Among 14 crystals that contain oxygen, we look for one with a mean nearest-neighbour distance of 1.9746 Å, to within 0.0200 Å. Calculations use CHGNet 0.3.0 in the chgnet package, one candidate per run. For each candidate, the mean atomic mass is known in advance:

| candidate | mean atomic mass (u) |
|---|---|
| Sr2ZrSnO6 (Amm2) | 48.1 |
| V2MoO8 (Cmm2) | 29.6 |
| Na2Zn2O3 (P2_1/c) | 32.1 |
| GeO2 (P6_222) | 34.9 |
| HfSnO4 (Cmmm) | 60.2 |
| LaSO (Cmce) | 62.3 |
| MgCdSn4O6 (P3m1) | 59.0 |
| HfTi2WO8 (P-4m2) | 48.8 |
| VO2 (I4_1/amd) | 27.6 |
| Li2PdO2 (Immm) | 30.5 |
| Al3As2PO12 (C2) | 25.2 |
| Ba2HfTiO6 (P4/mmm) | 59.7 |
| LaLuSc2O6 (P-3m1) | 50.0 |
| Sr3Zr2HfO9 (P4/mmm) | 51.2 |

Earlier results for crystals that contain oxygen show that those with a higher mean atomic mass mostly have a larger mean nearest-neighbour distance. We use this to guide the choice.

First up is LaSO, which gives 2.3050 Å. That result is too high, so a crystal with a lower mean atomic mass comes next: Na2Zn2O3, whose mean atomic mass is 32.1 u. It gives 2.0816 Å. The last value is too high. A lower mean atomic mass points to Al3As2PO12, at 25.2 u, which gives 1.6652 Å. A linear estimate based on the last two results gives a mean atomic mass of about 30.3 u. The closest remaining candidate, Li2PdO2 with 30.5 u, gives 1.9855 Å. The result is close enough to 1.9746 Å, so we have found the crystal we were after.